## Thickness of a film with (010) faces and the mean nearest-neighbour distance of Al2GaBSb2As2 (Cm)

At which thickness of a film with (010) faces does Al2GaBSb2As2 (Cm) reach a mean nearest-neighbour distance of 2.313 Å, to within 0.001 Å? This is settled by PET-MAD-S 1.6+D3(BJ) calculations run in UPET 0.3.1. Runs can be done at 4, 6, 8 and 10 Å only.

The search starts at 6 Å, which gives 2.307 Å. Below target so far. To find out which way to go, the next run is at 8 Å and gives 2.311 Å. Not far enough yet. Continuing to 10 Å yields 2.313 Å. This meets the tolerance. Search finished.